# Biaxial strain in the (100) plane and the mean nearest-neighbour distance of ZrGePb2O6 (Amm2)

The task is to find the biaxial strain in the (100) plane at which the mean nearest-neighbour distance of ZrGePb2O6 (Amm2) reaches 1.9953 Å, within 0.0007 Å. PBE calculations in the unnamed code provide the answer. We can run calculations only at -3.6, -2.4, -1.2 and 0 %.

We start at 0 % and obtain 1.9897 Å. Because the first run sits at an end of the range and falls short, the search continues on the one remaining side. Setting −2.4 % follows and yields 2.0001 Å. A straight line through the last two runs reaches the target at about −1.3 %. The nearest available setting is −1.2 %, which gives 1.9953 Å. This meets the target: −1.2 % gives 1.9953 Å, after three runs.